We sought the share of Si replaced by Pb at which the formation energy of Si3GeSnC3 (Cm) reached 0.8439 eV/atom to within 0.0400 eV/atom, using PET-OMAD-S calculations in UPET 0.3.1. The search was limited to the settings for which runs were possible, namely 0, 33.3, 66.7 and 100 %.

Starting at 100 %, we obtained 1.1417 eV/atom. With the first run at one end of the range and its value too high, the remaining settings all lay on one side. We ran 33.3 % next and obtained 0.6193 eV/atom. A linear estimate from the last two runs put the target near 62 %, so we ran at 66.7 %, the closest setting available. It gave 0.8450 eV/atom. This was within the tolerance, and the search ended after three runs.

For reference, the table gives every run in the order it was made.

```
share replaced (%)	formation energy (eV/atom)
100	1.1417
33.3	0.6193
66.7	0.8450
```